Which of 14 crystals that contain scandium has a band gap of 1.875 eV, within 0.200 eV? To find out, we calculate the band gap with rSCAN in VASP 6.6.1 for one candidate after another. The atomic positions and cell shapes were taken from a prior relaxation with PBEsol.

The following table lists the known mean atomic mass of each candidate.

```
candidate	structure	mean atomic mass (u)
Sc2InN3	Amm2	41.13
La5ScO9	R3	58.90
Sc2GaIn2N5	R3m	45.93
Sc2CdAuGe2	Pmm2	90.76
LaYSc2O6	I-42m	41.37
ScGaO3	R3c	32.54
Sc3Ta3Ga2N2	Amm2	84.52
La2ScAlO6	P-6m2	44.58
YSc3GaN5	Cm	36.35
Sc2AlBi3	P-6m2	123.97
ScGa2InO6	R3	39.52
Sc2GaAuGe2	Pmm2	83.64
Sc2B3N5	R3m	19.24
YSc4In2N7	Cm	42.60
```

Among crystals that contain scandium, a higher mean atomic mass has mostly gone with a smaller band gap in earlier results. We use this to pick the next candidate. We start with Sc2InN3. Its band gap is 1.512 eV. Too low. Moving to a lower mean atomic mass, the search takes YSc3GaN5, at 36.35 u, which returns 0.867 eV. This did not go as the rule of thumb suggested: YSc3GaN5 is further from the target. The mean atomic mass is only part of the picture, so we continue. Since the value falls short of the target, Sc2B3N5 was taken next because of its lower mean atomic mass of 19.24 u. The result is 2.010 eV. So this is the crystal that was looked for, and no further candidates need to be checked.